**Lanthanum-doped crystals: screening for a target change in volume per atom**

We search 15 lanthanum-doped crystals for one with a change in volume per atom of 2.918 %, within 0.200 %, and calculate the change in volume per atom with r2SCAN in VASP for one candidate at a time.

For each candidate, the distance to the site's neighbours is already known from earlier calculations:

| candidate | crystal structure | defect | mean distance to neighbours (Å) |
|---|---|---|---|
| HfSnO4 | Pmn2_1 | La-doped, cell of 24 atoms | 2.34 |
| ThWB4 | Cmmm | La-doped, cell of 24 atoms | 2.93 |
| YC2 | I4/mmm | La-doped, cell of 24 atoms | 2.72 |
| Y2TaNbO8 | C2 | La-doped, cell of 24 atoms | 2.46 |
| MgCd3O4 | Amm2 | La-doped, cell of 32 atoms | 2.30 |
| BaRh2 | cubic Laves | La-doped, cell of 24 atoms | 3.22 |
| BaMg2 | P6_3/mmc | La-doped, cell of 36 atoms | 3.83 |
| SrTiO3 | cubic perovskite | La-doped, cell of 40 atoms | 2.72 |
| BaCu2S2 | I4/mmm | La-doped, cell of 25 atoms | 3.18 |
| SrCd2As2 | P-3m1 | La-doped, cell of 30 atoms | 3.14 |
| SrAg2Si2 | I4/mmm | La-doped, cell of 25 atoms | 3.35 |
| SrPd5 | P6/mmm | La-doped, cell of 36 atoms | 3.34 |
| YAuO2 | P6_3/mmc | La-doped, cell of 32 atoms | 2.40 |
| MgZn2O3 | P3m1 | La-doped, cell of 36 atoms | 2.30 |
| YB6 | Pm-3m | La-doped, cell of 56 atoms | 3.02 |

For lanthanum-doped crystals, earlier results show that the change in volume per atom mostly falls as the distance to the site's neighbours rises, with a larger distance to the site's neighbours giving a smaller change in volume per atom. This steers the search.

The first candidate is La-doped BaCu2S2, and its change in volume per atom comes out at -2.253 %. We are below the target and move to a smaller distance to the site's neighbours: La-doped MgZn2O3, at 2.30 Å, yields 4.603 %. A linear estimate from the last two results suggests a distance to the site's neighbours of roughly 2.52 Å. The closest remaining candidate is La-doped Y2TaNbO8, with 2.46 Å, whose calculation yielded 3.103 %. The result identifies this crystal as the one sought, which completes the search.